**Pressure as a control on the lattice parameter a of MgZnO2 (P3m1)**

The aim here is to find the pressure at which MgZnO2 (P3m1) attains a lattice parameter a of 3.260 Å, to within 0.004 Å. The lattice parameter a is computed with PET-OMat-S in UPET. Calculations are available only at the following settings: 0, 2.5, 5, 7.5 and 10 GPa.

At 7.5 GPa, the initial run returns 3.227 Å.

The current value is too low, and the physics offers a clear guide here: pressure usually shortens the lattice parameters. Following this, the search turns to 5 GPa, where the value is 3.244 Å.

Fitting a straight line to the last two results gives an estimate of about 2.6 GPa. The nearest available choice is 2.5 GPa, where the calculation returns 3.262 Å.

This meets the target of 3.260 Å within the tolerance, which concludes the search after three runs.

The following table summarizes each of the runs described above, in order of execution.

```
pressure (GPa)  a (Å)
7.5             3.227
5               3.244
2.5             3.262
```